# Strain along [11-20] under uniaxial stress as a means of adjusting the density of MoP (WC type)

We searched for the strain along [11-20] under uniaxial stress at which the density of MoP (WC type) equals 7.236 g/cm³ to within 0.005 g/cm³. All runs used PET-MAD-S 1.6 as implemented in UPET 0.3.1. Runs can be performed at -0.8, 0, +0.8 and +1.6 %, and at no other setting.

The starting point was 0 %, which gave 7.307 g/cm³. So far the result is too high. It is known that stretching a crystal usually lowers its density. The search therefore moves to +0.8 %. There the value is 7.273 g/cm³.

The last two runs define a straight line that meets the target at roughly +1.67 %. The nearest setting we could use was +1.6 %, and it gave 7.237 g/cm³. This meets the tolerance. In total, the search required three runs.